At what pressure is the density of LiCrS2 (C2/m) equal to 3.66 g/cm³, within 0.01 g/cm³? We settle this with PBEsol calculations in GPAW. Keep in mind that the runs are limited to 0, 1.5, 3 and 6 GPa.

A first run at 0 GPa comes out at 3.40 g/cm³.
So far the result is too low. We know that pressure raises the density. That points us to 1.5 GPa, and this run gives 3.47 g/cm³.
Drawing a straight line through the last two results, we expect the target at about 5.6 GPa. At 6 GPa, the nearest setting we can use, the result is 3.67 g/cm³.
That is within the tolerance, so the search ends here after three runs.